Finding the biaxial strain in the (110) plane that gives TiN (rock salt) a chosen mean nearest-neighbour distance

We want the biaxial strain in the (110) plane that brings the mean nearest-neighbour distance of TiN (rock salt) to 2.084 Å, to within 0.001 Å. Calculations with PBEsol in GPAW 26.7.0 are used to find it. Runs are limited to -1, 0, +1 and +2 %, and no other setting can be chosen.

We start at 0 % and obtain 2.105 Å.

The current value is too high. Since stretching a crystal usually moves its atoms apart, the next setting has to lie on the side that corrects this, which is -1 %. It gives 2.084 Å. This meets the target within the tolerance, and the search is complete after two runs.